This search fixes the biaxial strain in the (0001) plane for which CdCN2 (R-3m) reaches a minimum direct gap of 4.288 eV, give or take 0.006 eV. Calculations: G0W0@HSE06, VASP. Before these calculations, another method, r2SCAN, relaxes the crystal structures. The only settings we can calculate are -1, -0.5, 0, +0.5 and +1 %.

At +0.5 % the calculation returns 4.231 eV. Below target, direction unknown. Second run at +1 %: 4.202 eV.

Drawing a straight line through the last two points puts the target near -0.48 %. At -0.5 %, the nearest option, we obtain 4.285 eV. The result falls within the tolerance, and the search ends.